# Matching a wanted density of states near the Fermi level within a set of films that contain hafnium

Which of these 12 films that contain hafnium has a density of states near the Fermi level of 0.726 states/eV per atom, within 0.020 states/eV per atom? To find out, we calculate the density of states near the Fermi level candidate by candidate, with PBEsol in the unnamed code. Earlier calculations provide the mean nearest-neighbour distance of every candidate, which we collect here.

```
candidate	crystal structure	film	mean nearest-neighbour distance (Å)
HfTa2C3(001)	I4/mmm	20.2 Å	2.20
HfTiB2(100)	Pmn2_1	9.4 Å	2.07
Hf3Si2(101)	P4/mbm	6.4 Å	2.59
Hf3Ta2NbSi4(100)	–	14 Å, Nb at the surface	2.56
Hf10Ag2Pd3(100)	–	8 Å, Ag at the surface	2.83
Hf2In5(100)	P4/mbm	10.2 Å	2.95
Hf2V2SO7(010)	–	13 Å, S at the surface	1.98
Hf2CO(10-10)	R-3m	3.7 Å	2.09
HfMoN2(11-20)	P-6m2	5.9 Å	2.06
Hf2Pd(100)	I4/mmm	8.2 Å	2.78
Hf2V2SeO7(010)	–	13 Å, Se at the surface	1.99
Hf5Ti2B14(10-11)	–	15 Å, Ti at the surface	2.00
```

The choice is guided by what earlier results show for films that contain hafnium. Within this group, a larger mean nearest-neighbour distance mostly comes with a higher density of states near the Fermi level. Our starting candidate is Hf5Ti2B14(10-11). Its density of states near the Fermi level turns out to be 0.200 states/eV per atom. The result is below the target. We therefore choose a candidate with a larger mean nearest-neighbour distance, namely Hf10Ag2Pd3(100) at 2.83 Å, and obtain 1.000 states/eV per atom. A linear estimate gives a mean nearest-neighbour distance of about 2.55 Å. Among the remaining candidates, Hf3Ta2NbSi4(100) comes closest at 2.56 Å. It gives 0.736 states/eV per atom. This is close enough to the target, so we have found the crystal in question.